This search varies the biaxial strain in the (001) plane for K4NaCl5 (C2/m). The target is a minimum direct gap of 4.940 eV, give or take 0.009 eV. The calculations use PBE in VASP 6.6.1. We can run at -2, -1, 0, +1 and +2 %. No other settings are possible.

The first run, at 0 %, gives 5.005 eV.

The value is above the target. The direction is not yet known, so a second run follows at -1 %. It gives 5.036 eV.

Drawing a straight line through the last two results gives about +2.1 %. The nearest setting we can use is +2 %. There the value is 4.877 eV.

The last two runs, joined by a straight line, hit the target near +0.8 %. The closest available setting is +1 %, which gives 4.941 eV.

This falls within the tolerance of the target value, 4.940 eV. The search ends after four runs.